Which of 12 crystals that contain lithium has a mean nearest-neighbour distance of 2.8727 Å, within 0.0400 Å? We calculate the mean nearest-neighbour distance one candidate at a time with r2SCAN in VASP.

The following table gives the known mean atomic mass of every candidate.

| candidate | mean atomic mass (u) |
|---|---|
| Li2InCu (Heusler) | 48 |
| LiGaTe2 (I4/mcm) | 83 |
| LiHF2 (R-3m) | 11 |
| LiCdSb (P6_3mc) | 80 |
| NaLiTa2O6 (R3) | 49 |
| Rb3LiO2 (Pn-3m) | 49 |
| Li7VAs4 (C2/c) | 33 |
| CaLiSb (P4/nmm) | 56 |
| LiZn2Pt (Heusler) | 83 |
| LiInAg2 (Heusler) | 84 |
| Na4Li8HgPb3 (Pm-3m) | 61 |
| LiMn2O4 (spinel) | 26 |

The choice of the next candidate follows a trend seen in earlier results for crystals that contain lithium: a higher mean atomic mass mostly accompanies a larger mean nearest-neighbour distance. The first candidate is LiGaTe2, with a mean nearest-neighbour distance of 2.8286 Å. Too low: the next candidate needs a higher mean atomic mass. LiInAg2, at 84 u, yields 2.8468 Å. This crystal meets the target of 2.8727 Å within the tolerance, so the search stops here.